Selecting among crystals of space group Cmc2_1 that contain phosphorus by their densities

The aim is to find, among 8 crystals of space group Cmc2_1 that contain phosphorus, one with a density of 4.73 g/cm³ to within 0.20 g/cm³. I compute the density for one candidate at a time using PBEsol in GPAW. Each candidate's mean atomic mass is known in advance, as listed in the following table.

```
candidate	mean atomic mass (u)
WP2	81.9
MoP2	52.6
GaB2P3	30.7
AlGa2P3	43.2
Al3As2P	43.6
MoAsP	67.3
Si2P2S	30.0
BaSrCuP2	70.1
```

I guide the selection by a trend seen in earlier results for crystals of space group Cmc2_1 that contain phosphorus: a higher mean atomic mass mostly comes with a higher density. Si2P2S is calculated first and gives 2.55 g/cm³. Too low. A crystal with a higher mean atomic mass comes next, namely Al3As2P at 43.6 u, which gives 3.28 g/cm³. Following a straight line through the last two results, the target should lie near a mean atomic mass of 70.6 u. The closest remaining candidate, BaSrCuP2 at 70.1 u, gives 4.43 g/cm³. Drawing a straight line through the two most recent results, I place the target at a mean atomic mass of about 77.0 u. Among those left, WP2 (81.9 u) lies nearest and gives 9.37 g/cm³. For a target of 4.73 g/cm³, the results so far narrow the expected mean atomic mass to the interval from 70.1 u to 81.9 u. None of the untried candidates lies within this interval, and the search therefore ends without a hit. The best result, obtained for BaSrCuP2, was 4.43 g/cm³.